## A target minimum direct gap among crystals that contain aluminium

The task is to find, among 12 crystals that contain aluminium, a crystal whose minimum direct gap is 0.93 eV within 0.20 eV. The calculations use optB88-vdW in CP2K. They are done one candidate at a time. These calculations use structures that were relaxed with PBEsol.

The candidates and their known mean atomic mass:

```
candidate	structure	mean atomic mass (u)
ScAlN2	Cm	24.99
Sc5AlN6	P2/m	27.98
Al2InP3	I-4m2	43.62
Al2O3	Pbcn	20.39
ScAlN2	R3m	24.99
GaAlN2	P4/mmm	31.18
Sc3AlIn2N6	P3m1	39.63
Al2Si2O7	C2/c	20.19
Al5InAs6	P31m	58.27
Al5Sb3As2	I-4m2	65.00
Al4Sb3P	P-4m2	63.02
YAl2N3	P-3m1	30.82
```

Earlier results on crystals that contain aluminium help here. Where the mean atomic mass is higher, the minimum direct gap is mostly smaller. The next candidate is chosen on this basis.

Starting with ScAlN2 (R3m), we obtain 3.22 eV.

The result is too high. Al2InP3 has a higher mean atomic mass, namely 43.62 u. It comes out at 1.93 eV.

The linear estimate from the last two results is a mean atomic mass of about 58.06 u. Among the remaining candidates, Al5InAs6 is nearest, with 58.27 u. The result is 1.58 eV.

We are above the target. We pick a crystal with a higher mean atomic mass. That is Al5Sb3As2, with 65.00 u, and it gives 0.92 eV.

This crystal is the one sought. The search took four runs.